## The effective electron mass of crystals that contain oxygen and the search for a match

Which of 11 crystals that contain oxygen comes to an effective electron mass of 1.24 mₑ, within 0.05 mₑ, is found by calculating the candidates one after another with vdW-DF-C09 in SIESTA. These calculations start from structures that had already been relaxed, using r2SCAN rather than the method applied here.

Earlier calculations already provide the minimum direct gap of each candidate, as listed below.

| candidate | structure | minimum direct gap (eV) |
|---|---|---|
| Ba2CaTi3O9 | P-3m1 | 2.004 |
| CaSn2PbO6 | P4/mmm | 2.159 |
| ZrHf3O8 | P-4m2 | 4.296 |
| BaZrAl2O6 | R32 | 3.041 |
| Ta2O5 | Pmm2 | 2.589 |
| LiMoBiO6 | Imma | 1.541 |
| LaTaSn2O6 | Fm-3m | 1.230 |
| SrZrAl2O6 | R32 | 3.463 |
| LiWBiO6 | Imma | 1.524 |
| MgZnCdO3 | Cmc2_1 | 0.967 |
| ZrTiPb2O6 | R3m | 2.760 |

For crystals that contain oxygen, earlier results suggest a useful rule: where the minimum direct gap is larger, the effective electron mass is mostly larger too. This helps decide which candidate to try.

First in line is SrZrAl2O6, with a result of 1.42 mₑ.

This is too high, so the next candidate should have a smaller minimum direct gap: BaZrAl2O6, with 3.041 eV. It gives 1.44 mₑ.

Against expectation, the result for BaZrAl2O6 is further from the target than before. The minimum direct gap is only part of the story, and the search proceeds. To bring the value down toward the target, we take Ta2O5, with a smaller minimum direct gap of 2.589 eV. Its result is 0.55 mₑ.

Joining the last two results with a straight line points to a minimum direct gap near 2.939 eV. The closest remaining candidate is ZrTiPb2O6, at 2.760 eV, which yields 1.23 mₑ.

This is close enough to the target of 1.24 mₑ, so this crystal is the one the search was looking for, found after four runs.